A density of 5.06 g/cm³, within 0.01 g/cm³, was sought for ZnCd2Se2S (Cm) by varying the biaxial strain in the (100) plane. All runs were performed with SevenNet-0 in SevenNet 0.13.0. Only the values -2, -1, 0, +1 and +2 % can be sampled in the calculations.

The calculation at 0 %, the first of the series, gave 5.02 g/cm³.

Because stretching a crystal usually lowers its density, a value that is too low indicates on which side the next setting should lie. Accordingly, -1 % was tried, with a result of 5.06 g/cm³. This result is within the tolerance, so the search was concluded.